Calculations with PET-MAD-S 1.6 in UPET are used to find the biaxial strain in the (0001) plane at which the maximum zone-centre phonon frequency without LO shift of Cd2TeSe (P3m1) comes to 173.0 cm⁻¹, allowing a deviation of 0.4 cm⁻¹. The available settings are restricted to -1.5, 0, +1.5 and +3 %, and no intermediate values can be computed.

The search begins at 0 %, where the value obtained is 169.4 cm⁻¹. The value falls short of the target. One run alone does not indicate the direction of change, so a further run follows at -1.5 %, giving 172.8 cm⁻¹. This value lies within the tolerance, so no further runs are needed.